Using r2SCAN in VASP 6.6.1, we look for the biaxial strain in the (100) plane that brings the density of Ti2Mo2CN (Imm2) to 6.937 g/cm³, within 0.020 g/cm³. The set of allowed settings is limited to -4.5, -3, -1.5 and 0 %.

The first run, at 0 %, gives 6.864 g/cm³.

To correct a value that is too low, we use the fact that stretching a crystal usually lowers its density. This leads to -1.5 %, and the run gives 6.976 g/cm³.

The search ends without a match. Between -1.5 % and 0 % the result passes 6.937 g/cm³, yet both values stay outside the tolerance. The best available choice is -1.5 %, which gives 6.976 g/cm³. A linear estimate places the target at about -1.0 %.